The question now is at which biaxial strain in the (0001) plane the mean nearest-neighbour distance of GaInAs2 (R3m) reaches 2.5418 Å, to within 0.0020 Å. I answer it with PBE+D3(BJ) calculations in GPAW 26.7.0. The runs I have available cover 0, +1.5, +3 and +4.5 % and nothing in between.

The first run, at +1.5 %, gives 2.5269 Å.

Since the value is too low and stretching a crystal usually moves its atoms apart, I shift to +3 %. The result there is 2.5406 Å. This is close enough to the target of 2.5418 Å, and the search ends after two runs.